**Search for a target formation energy among crystals of space group Pmm2**

A crystal with a formation energy of -0.6344 eV/atom within 0.0900 eV/atom is sought among 11 crystals of space group Pmm2. The calculations, performed one candidate at a time, employ r2SCAN in VASP 6.6.1.

Previously calculated values of the mean nearest-neighbour distance are available for all candidates and are reported in the table that follows.

```
candidate    mean nearest-neighbour distance (Å)
Mo2AsN                                    2.3270
HfNbW2Si4                                 2.5736
TaNb3CN3                                  2.1922
Ag3Bi                                     2.9420
GaCuSeS                                   2.3216
TiNbW2Si4                                 2.5925
LiNb2AlO6                                 1.8480
Ag5PdSn2                                  2.8773
Ba2ZnGeO5                                 2.0357
ZrTi2TaSi8                                2.5170
Al5GaSb2As4                               2.4906
```

Earlier results for crystals of space group Pmm2 show that those with a larger mean nearest-neighbour distance mostly also have a higher formation energy. This tendency guides the choice of candidates.

For the first candidate, ZrTi2TaSi8, the calculation yields -0.4901 eV/atom. The value lies above the target. The next candidate, Mo2AsN, has a smaller mean nearest-neighbour distance of 2.3270 Å and gives -0.1316 eV/atom. The result for Mo2AsN moved away from the target, contrary to the rule of thumb, indicating that the mean nearest-neighbour distance is not the only factor. The search continues. With the result too high, TaNb3CN3 is selected for its smaller mean nearest-neighbour distance (2.1922 Å). Its calculated value is -1.0385 eV/atom. Drawing a straight line through the last two points, the target corresponds to a mean nearest-neighbour distance near 2.2523 Å. Of those left, GaCuSeS is closest at 2.3216 Å, and its result is -0.6300 eV/atom. With this result, the desired crystal has been found after four runs in total.